# Finding a crystal with a set mean nearest-neighbour distance among crystals of space group R3m

Runs with r2SCAN in VASP are used to find a crystal with a mean nearest-neighbour distance of 2.41 Å, within 0.04 Å. There are 12 crystals of space group R3m to choose from, and they are calculated one at a time.

For every candidate, the mean atomic mass is already known. It is given in the table below.

| candidate | mean atomic mass (u) |
|---|---|
| Ga3InN4 | 47.5 |
| ZnSiN2 | 30.4 |
| ZnAlAsS | 49.8 |
| Hg3Pb5Se4S4 | 130.1 |
| Si7C | 26.1 |
| Cs4ZnAsP | 100.4 |
| Al2GaInSb4 | 90.7 |
| ScGe3H3S6 | 35.2 |
| Y2MgP2Br2 | 60.6 |
| Zn3Cd2Se2S3 | 67.5 |
| ZnSnAsP | 72.5 |
| Y2ScInN4 | 49.2 |

Within crystals of space group R3m, the mean nearest-neighbour distance is mostly larger where the mean atomic mass is higher. This rule from earlier results directs the search.

A first calculation for Ga3InN4 yields a mean nearest-neighbour distance of 1.96 Å. The result is too low. So the search turns to a higher mean atomic mass. The choice is Al2GaInSb4, at 90.7 u. Its result is 2.69 Å. A straight line through the last two results puts the target at a mean atomic mass of about 74.1 u. Among the remaining candidates, ZnSnAsP comes nearest, at 72.5 u. It gives 2.46 Å. A linear estimate gives about 68.5 u for the mean atomic mass. Among the remaining crystals, Zn3Cd2Se2S3 at 67.5 u is nearest. It gives 2.39 Å. The result matches the target of 2.41 Å within the tolerance. The search ends with this crystal.